Screening crystals that contain manganese by mean nearest-neighbour distance

Search among 10 crystals that contain manganese for a mean nearest-neighbour distance of 2.6136 Å, within 0.0300 Å. Each candidate is calculated separately with revTPSS, using VASP. The candidates, with their known mean atomic mass:

```
candidate             mean atomic mass (u)
MnGe2 (I4/mcm)                       66.73
Mn2FeSnC (P4/mmm)                    59.29
MnBi (NiAs type)                    131.96
MnCdTeSe (P3m1)                      93.48
MnAu3 (Cu3Au type)                  161.46
Mn2Sn (P6_3/mmc)                     76.20
MnCoS (half-Heusler)                 48.64
MnPt (CsCl type)                    125.01
MnFe7B4 (Cmm2)                       40.76
MnFe2Ni9 (P-3m1)                     57.91
```

Among crystals that contain manganese, a higher mean atomic mass has mostly gone with a larger mean nearest-neighbour distance in earlier results. The search uses this as a guide.

First candidate: MnFe2Ni9, with 2.4615 Å. Since the value is below the target, we move to a higher mean atomic mass and take Mn2Sn, whose mean atomic mass is 76.20 u. The result is 2.6093 Å. The result is within the tolerance, so this is the crystal that was looked for.